The goal is a maximum zone-centre phonon frequency without LO shift of 134.0 cm⁻¹, with a tolerance of 20.0 cm⁻¹, among 9 crystals that contain potassium. We work through them one by one with vdW-DF-cx calculations in SIESTA. We can start from what earlier calculations tell us, namely the volume per atom of each candidate:

| candidate | structure | volume per atom (Å³) |
|---|---|---|
| KTaS3 | R3c | 22.48 |
| KPbCl3 | cubic perovskite | 34.65 |
| KLuIrO4 | I4mm | 12.89 |
| K2PdC2 | P-3m1 | 23.88 |
| KLaSn2O6 | P4/mmm | 13.85 |
| KMgF3 | cubic perovskite | 13.23 |
| K3Sb | P6_3/mmc | 42.28 |
| KHgCl3 | cubic perovskite | 28.17 |
| KNaAl2Te4 | I422 | 30.40 |

So for crystals that contain potassium, the earlier results suggest a rule: when the volume per atom is larger, the maximum zone-centre phonon frequency without LO shift is mostly lower. We use that to pick candidates.

1. The first candidate is KPbCl3, which gives 186.6 cm⁻¹.
2. Since that's too high, we look for a larger volume per atom. For K3Sb the volume per atom is 42.28 Å³, and the result is 139.2 cm⁻¹.

So this crystal is the match, and the search ends after two runs.